We sought the pressure at which the lattice parameter a of Sm2TiAlO6 (P4/mmm) reaches 3.8156 Å, within 0.0010 Å, using MACE-MPA-0 calculations in MACE. Runs can be carried out only at 0, 1.5, 3 and 4.5 GPa, with no intermediate settings.

At 0 GPa, the initial run returns 3.8342 Å. With the current value too high, the choice of the next setting follows from the fact that pressure usually shortens the lattice parameters. Accordingly, 1.5 GPa is calculated next and yields 3.8247 Å.

According to a linear estimate from the last two runs, the target is reached at about 2.9 GPa. At 3 GPa, the closest available setting, we find 3.8152 Å. The result lies close enough to 3.8156 Å to fall within the tolerance, and no further runs are needed.